# A scan over the biaxial strain in the (100) plane to reach a wanted density for SiGe2Sn (Cm)

For SiGe2Sn (Cm), we look for the biaxial strain in the (100) plane at which the density comes to 5.058 g/cm³ within 0.009 g/cm³. All runs use PET-OMAD-S and are done in UPET 0.3.1. Runs can be done at -3, -2, -1 and 0 %, but not at any setting in between or beyond.

At 0 %, the first result is 4.927 g/cm³. So far the value is too low. Since stretching a crystal usually lowers its density, the next setting to try is -2 %, which gives 5.052 g/cm³. This result is close enough, so no further runs are needed.